Among 13 crystals of space group F-43m, we want the one that reaches a density of states near the Fermi level of 1.532 states/eV per atom, within 0.060 states/eV per atom. We compute the density of states near the Fermi level with PBEsol in FLEUR MaX-R8.1, one crystal after another.

We start with what we have, the mean atomic mass of every candidate:

```
candidate,mean atomic mass (u)
Li2CuGe,38
BaAlCuH6,26
MnFeCoSn,72
Na2InPb,92
MgZnAgSb,80
MnNiRhGe,72
Na2LiPb,65
ErYCdHg,142
ZrZnNi4,65
Li2CuSn,49
TbYNi4,80
Li2CuPb,71
ZrHfAlPt,123
```

Among crystals of space group F-43m, a higher mean atomic mass mostly goes with a higher density of states near the Fermi level, judging by earlier results. That guides our choice here.

The first candidate is Li2CuPb, which gives 0.259 states/eV per atom. Too low. We move to a higher mean atomic mass and take Na2InPb, whose mean atomic mass is 92 u. It gives 0.620 states/eV per atom. That is too low, so we pick a crystal with a higher mean atomic mass: ZrHfAlPt, at 123 u, which gives 1.538 states/eV per atom. That is the one we want, so we stop the search after three runs.